**Setting the volume per atom of Al4CuRu (Cmmm) by adjusting the biaxial strain in the (100) plane**

This page records a search for the biaxial strain in the (100) plane at which the volume per atom of Al4CuRu (Cmmm) comes to 13.968 Å³, with a tolerance of 0.020 Å³. All runs use SevenNet-l3i5 in SevenNet. The set of possible runs is fixed: -1.5, -1, -0.5 and 0 %.

The search begins with a run at -0.5 %, giving 14.089 Å³. The current value is too high. It is known that stretching a crystal usually gives it more volume, so -1 % is the sensible next step. The run at -1 % gives 14.007 Å³.

The result moved towards the target without reaching it, so -1.5 %, further along, is next. It yields 13.924 Å³. The search ends without a match. -1.5 % and -1 % are adjacent settings whose results bracket 13.968 Å³, yet both fall outside the tolerance. -1 % comes closest, giving 14.007 Å³. Interpolating linearly between them puts the target at roughly -1.23 %.